Calculations with AM05 in VASP are used to answer one question: at which pressure does Zr3PbO4F6 (Fm-3m) reach a minimum direct gap of 3.469 eV, within 0.006 eV? These results rest on structures relaxed with PBEsol, which is another method than the one used here. Only a fixed set of settings can be run: 0, 4, 8, 12 and 16 GPa.

The search begins at 0 GPa, and this run gives 3.483 eV. The first setting tried was the outermost one available. The value it produced was too high. Only one direction is left open. The next run uses 4 GPa and returns 3.479 eV.

Still short of the target, we push on in the same direction. At 12 GPa the value is 3.408 eV. With the target between the results at 4 GPa and 12 GPa, the obvious next step is 8 GPa. It yields 3.465 eV. The result lies within the tolerance, so no further runs are needed.